**TiNbGe4 (F222): lattice parameter b against pressure**

For TiNbGe4 (F222), the lattice parameter b is to be brought to 8.391 Å within 0.020 Å by choosing the pressure. Runs use SCAN in VASP. No setting other than 0, 5, 10 and 20 GPa can be run.

At 0 GPa, the first calculation gives 8.618 Å. The value so far is too high. Since pressure usually shortens the lattice parameters, the next setting is 5 GPa, on the side this points to. It gives 8.502 Å. A straight line through the two latest points meets the target at roughly 9.8 GPa. Next is 10 GPa, the nearest available, giving 8.405 Å. That is within the tolerance, so the search ends here.

Table of runs, in order of calculation.

\begin{tabular}{lr}
\hline
pressure (GPa) & b (Å) \\
\hline
0 & 8.618 \\
5 & 8.502 \\
10 & 8.405 \\
\hline
\end{tabular}